I search 9 crystals of space group P3m1 for an effective hole mass of 0.554 mₑ, allowing 0.050 mₑ. One candidate at a time, I compute the effective hole mass with LDA in GPAW. I took the crystal structures from earlier relaxations with r2SCAN+rVV10.

From earlier calculations, the candidates have the following band gaps.

| candidate | band gap (eV) |
|---|---|
| ScGe2SbSe5 | 0.648 |
| MgZrGe2O5 | 0.928 |
| GeBi3SbTe7 | 0.413 |
| Ge2BiSbTe5 | 0.471 |
| W4Te7Se | 0.521 |
| SnPBr | 0.505 |
| ScGe2SbS5 | 0.802 |
| W2Mo2Se7S | 0.538 |
| InGeBi3Se7 | 0.514 |

I choose using a trend from earlier results for crystals of space group P3m1: where the band gap is larger, the effective hole mass is mostly larger as well.

1. I start with W2Mo2Se7S, whose effective hole mass comes out as 1.211 mₑ.
2. Too high. I move to a smaller band gap and choose Ge2BiSbTe5 (0.471 eV), which gives 0.107 mₑ.
3. Linear estimate: a band gap of about 0.498 eV. Among the remaining crystals SnPBr is closest, with 0.505 eV, and I find 0.577 mₑ.

This crystal meets the requirement, and the search ends.